Using revPBE in GPAW 26.7.0, I searched for the biaxial strain in the (0001) plane at which VAl (WC type) has a Fermi velocity of 3.450 ×10⁵ m/s, within 0.006 ×10⁵ m/s. The answer has to come from runs at 0, +1.5, +3 and +4.5 %, as I cannot run at any other setting.

The first run, at +1.5 %, gives 3.438 ×10⁵ m/s.

That is too low, and one run does not show which way to go, so I made a second run at 0 %. It gives 3.470 ×10⁵ m/s.

Neither 0 % nor +1.5 % gives a result within the tolerance, although 3.450 ×10⁵ m/s lies between the two, and no setting lies between them. I report +1.5 % as the closest, at 3.438 ×10⁵ m/s. A straight line through both results meets 3.450 ×10⁵ m/s at about +0.9 %.